Calculations with PW91 in PySCF are used to identify which of 12 crystals that contain gallium reaches a band gap of 3.7 eV, within 0.1 eV, by taking the candidates one at a time. It should be kept in mind that the geometries come from a prior relaxation with PBEsol.

Below, the candidates are listed together with their mean atomic mass, which is already known.

| candidate | mean atomic mass (u) |
|---|---|
| YAl2GaN4 (P-42m) | 33.58 |
| AlGaIn2SbAs3 (Pmm2) | 84.11 |
| Sc2GaN3 (P-3m1) | 33.61 |
| GaAl3As4 (P-43m) | 56.29 |
| GaAlAs2 (P-4m2) | 61.64 |
| Al2GaN3 (P3m1) | 27.62 |
| GaAlP2 (P3m1) | 39.66 |
| ScAl2GaN4 (P-42m) | 28.08 |
| AlGa3As2P2 (P3m1) | 55.99 |
| Al2GaInN4 (P-42m) | 36.82 |
| GaAl3N4 (Pm) | 25.84 |
| GaInP2 (P3m1) | 61.62 |

In earlier results for crystals that contain gallium, a higher mean atomic mass has mostly been accompanied by a smaller band gap. We use this trend to decide which of the candidates to examine. We start with Al2GaN3, for which the calculation gives 3.0 eV. The result falls short of the target. We therefore choose GaAl3N4, with its lower mean atomic mass of 25.84 u, and the calculation gives 3.7 eV. This crystal is therefore the one the search was looking for.